The task in this exercise is to find the biaxial strain in the (11-20) plane that brings the effective hole mass of GaAlN2 (P3m1) to 0.667 mₑ, to within 0.006 mₑ, using PBE+D3 as implemented in VASP. Calculations are available only at the following settings: -1, 0, +1 and +2 %.

Starting at 0 %, the calculation yields 0.647 mₑ.
This is too low. With one point we cannot tell which way to go, so a second run is made at -1 %. It gives 0.671 mₑ.
This is within the tolerance, so the search ends.